Finding a crystal with a given mean nearest-neighbour distance among crystals of space group C222 that contain oxygen

We want a crystal with a mean nearest-neighbour distance of 1.9950 Å, to within 0.0100 Å, from a list of 14 crystals of space group C222 that contain oxygen. The calculations, with PBEsol in VASP 6.6.1, go one candidate at a time. The following table shows the mean atomic mass of each candidate, a property available before the search begins.

| candidate | mean atomic mass (u) |
|---|---|
| ZrHf2GeO8 | 54.1 |
| Nb3MoO8 | 41.9 |
| Zr2HfGeO8 | 46.8 |
| Hf3SnO8 | 65.2 |
| TaNb2VO8 | 45.5 |
| HfTi2GeO8 | 39.6 |
| TiV2RuO8 | 31.6 |
| ZrHf2NbO8 | 55.8 |
| Hf2SnO6 | 63.5 |
| ZrTiGe2O8 | 34.4 |
| ZrGe2O6 | 36.9 |
| Ta2NbVO8 | 52.8 |
| Ge2CO6 | 28.1 |
| HfVIr2O8 | 61.8 |

In earlier results for crystals of space group C222 that contain oxygen, the mean atomic mass and the mean nearest-neighbour distance have mostly risen together, so that a higher mean atomic mass meant a larger mean nearest-neighbour distance. The search follows this trend.

First in line is TaNb2VO8, with a result of 1.9782 Å. To bring the value up toward the target, we take Zr2HfGeO8, with a higher mean atomic mass of 46.8 u. Its result is 1.9767 Å. The rule of thumb does not hold for Zr2HfGeO8, whose result moved away from the target. Other things besides the mean atomic mass matter, so the search continues. Since the value falls short, the search moves to Ta2NbVO8, whose mean atomic mass of 52.8 u is higher. It gives 1.9935 Å. With this, the target of 1.9950 Å is met within the tolerance, and the search among the crystals is over.